The question addressed was which of 9 crystals that contain cadmium would have a formation energy of −0.87 eV/atom with a tolerance of 0.03 eV/atom. Calculations with revPBE in GPAW were performed on one candidate at a time.

Earlier calculations had already provided the mean nearest-neighbour distance for each candidate, as shown below.

\begin{tabular}{lrr}
\hline
candidate & structure & mean nearest-neighbour distance (Å) \\
\hline
CdFeCo2 & Heusler & 2.60 \\
Cd2TeSe & R-3m & 2.96 \\
SrCaCd2 & Heusler & 3.48 \\
Cd2TeSe & P3m1 & 2.75 \\
ZnCd3O4 & P-43m & 2.11 \\
HfCd2SiO6 & Cm & 1.98 \\
Cd2TeSe & R3m & 2.75 \\
CdO & rock salt & 2.40 \\
Cd2TeSe & P-4m2 & 2.77 \\
\hline
\end{tabular}

Earlier results for crystals that contain cadmium showed that those with a larger mean nearest-neighbour distance mostly had a higher formation energy, and this guided the choice of candidates.

The search began with Cd2TeSe (R3m), which gave a formation energy of −0.55 eV/atom. To lower the result, a candidate with a smaller mean nearest-neighbour distance was selected, namely CdO (2.40 Å). It gave −0.88 eV/atom. The value agreed with the target of −0.87 eV/atom, so this crystal was taken as the one sought.